A crystal with the chosen transverse speed of sound among crystals that contain aluminium

The question is which of 13 crystals that contain aluminium has a transverse speed of sound of 4.4 km/s, within 0.1 km/s. The transverse speed of sound is calculated for one candidate at a time with PET-MAD-S 1.6 in UPET.

Earlier calculations provide the volume per atom for all candidates, listed here.

| candidate | structure | volume per atom (Å³) |
|---|---|---|
| Al2InAsP4 | P3m1 | 22.2 |
| ScAl2GaS6 | R3 | 18.5 |
| YSc2AlGaN5 | Cm | 11.2 |
| Ti4AlInN2 | P-3m1 | 13.8 |
| Al5In2Sb6As | Cm | 29.9 |
| InAlN2 | P4/mmm | 10.6 |
| Al2Ga3As3N2 | Imm2 | 17.4 |
| AlGaBi2 | P-4m2 | 32.3 |
| Y4AlN5 | R-3m | 13.4 |
| TiAl2Cu | P4/mmm | 14.4 |
| AlGa2InS6 | R3 | 18.9 |
| Al5SbAsP3 | R3m | 22.6 |
| AlGaAsN | Pc | 17.4 |

Earlier results for crystals that contain aluminium show that those with a larger volume per atom mostly have a lower transverse speed of sound. This guides the choice of the next candidate.

First candidate: Al2InAsP4, with a transverse speed of sound of 2.8 km/s. The result is below the target. I turn to a crystal with a smaller volume per atom, InAlN2 (10.6 Å³), which gives 4.7 km/s. The last two results, on a straight line, call for a volume per atom near 12.4 Å³. Y4AlN5 comes closest with 13.4 Å³ and gives 4.0 km/s. A linear estimate from the last two results gives a volume per atom of about 11.8 Å³. The closest remaining candidate is YSc2AlGaN5 (11.2 Å³). Its result is 4.5 km/s. At 4.5 km/s, YSc2AlGaN5 satisfies the target of 4.4 km/s. In total, four runs were made.